Among 15 single layers that contain selenium, one is sought whose electron affinity equals 4.31 eV within 0.07 eV. The candidates are calculated one after the other with HSEsol in VASP. Before these calculations, the structures were relaxed with PBEsol. The table below lists the band gap of each candidate, as obtained in earlier calculations.

| candidate | band gap (eV) |
|---|---|
| Hf2TeSeS2 | 1.1 |
| PtSe2 | 2.0 |
| SiSnSe2S2 | 1.2 |
| HfSe2 | 1.1 |
| BiSbSe3 | 1.1 |
| Bi2TeSe2 | 1.6 |
| Zr2Hf2TeSe3S4 | 0.6 |
| Al2SeS | 2.8 |
| W3MoSe8 | 2.1 |
| In2SeS | 2.6 |
| ZrTiSeS2O3 | 1.4 |
| Zr2SeS3 | 1.4 |
| Sb2TeSe2 | 1.2 |
| Ga2SeS | 3.1 |
| ZrPtSnSe6 | 1.4 |

The choice is guided by earlier results for single layers that contain selenium: where the band gap is larger, the electron affinity mostly takes a smaller value.

1. For Bi2TeSe2, the first candidate, the calculation gives 4.77 eV.
2. The result lies above the target. The next choice is therefore W3MoSe8, whose band gap of 2.1 eV is larger. Its result is 3.52 eV.
3. The last two results, joined by a straight line, point to a band gap of about 1.8 eV. The nearest candidate left is PtSe2 (2.0 eV), which gives 4.29 eV.

The search is thus complete: this crystal meets the requirement within the tolerance.